The biaxial strain in the (001) plane at which the mean nearest-neighbour distance of CuPb2TeO6 (I4/m) reaches 2.0881 Å, within 0.0006 Å, is sought by calculations with r2SCAN in VASP 6.6.1. Only the settings -1, 0, +1 and +2 % are available for runs.

The search is started at −1 %, where 2.0828 Å is obtained. Because stretching a crystal usually moves its atoms apart, and the value so far is too low, the search was moved to +1 %. A value of 2.0895 Å was found. The results at −1 % and +1 % bracket the target. A run at 0 % is therefore made and yields 2.0863 Å. No setting gives a result within the tolerance. The target of 2.0881 Å lies between the results for the neighbouring settings 0 % and +1 %, but neither is close enough. The closest is +1 %, with 2.0895 Å. A straight line between the two results reaches 2.0881 Å at about +0.6 %.